Task: find the thickness of a film with (110) faces that brings the minimum direct gap of SiS2 (I-42d) to 2.503 eV. The result may deviate by 0.004 eV. We compute with PBE in GPAW 26.7.0. We can run the calculation at 7.6, 9.5, 11.4 and 13.4 Å, and at no other setting.

The first run is at 9.5 Å. It gives 2.481 eV. The value lies below the target. The direction is not yet known. So we try 11.4 Å, which gives 2.492 eV. This moved toward the target but did not reach it. The next setting is 13.4 Å, beyond the last. It yields 2.501 eV. That lies within the tolerance. The search took three runs.